This workflow looks for the share of S replaced by Se that brings the density of GeS (R3m) to 4.3 g/cm³, with a tolerance of 0.1 g/cm³. The calculations use rVV10 in the unnamed code. Calculations are possible at 0, 25, 50, 75 and 100 %. Settings in between these values are not covered.

At 75 %, the first calculation gives 4.8 g/cm³.

The result lies above the target. With only one run, the direction is not yet known, so the next run is placed at 50 %. It gives 4.5 g/cm³.

A linear estimate from the last two results places the target near 33 %. The next run is therefore at 25 %, the closest setting available, and it gives 4.3 g/cm³.

With 4.3 g/cm³ at 25 %, the target is met, and the search ends after three runs.